Our task is to find, among 12 crystals that contain aluminium, a crystal whose band gap is 1.56 eV, within 0.20 eV. We use PBE in VASP 6.6.1 and calculate one candidate after another. The crystal structures themselves come from an earlier relaxation with PBEsol, a separate method.

For every candidate, the mean atomic mass is known in advance:

| candidate | mean atomic mass (u) |
|---|---|
| Al4GeO8 (C2/m) | 24 |
| Al3As2P (Cm) | 44 |
| Al3GaF12 (Im-3m) | 24 |
| Y3AlN4 (R-3m) | 44 |
| Ti2AlAs3 (P-6m2) | 58 |
| Al3GaIn2P6 (P-4m2) | 47 |
| CrAlMoC (P6_3mc) | 47 |
| Al2InAs3 (P3m1) | 66 |
| AlGaIn2Se6 (R3) | 80 |
| Al4SbAs2P (Cm) | 51 |
| AlIn4Sb3As2 (R3m) | 100 |
| Al4As3PO16 (I-4) | 26 |

To choose well, we use what earlier results show for crystals that contain aluminium, namely that a higher mean atomic mass mostly comes with a smaller band gap. Our first candidate, Al2InAs3, gives 0.86 eV. That is too low, so next we try a crystal with a lower mean atomic mass: Ti2AlAs3, whose mean atomic mass is 58 u. It gives 0.00 eV. This time the rule of thumb did not work: the result for Ti2AlAs3 moved away from the target. Other things besides the mean atomic mass matter, and the search goes on. We are below the target, which points to a lower mean atomic mass. The next candidate is Al3As2P, with a mean atomic mass of 44 u, and it gives 1.42 eV. The result for Al3As2P is 1.42 eV, which meets the target. We can stop here, after three runs.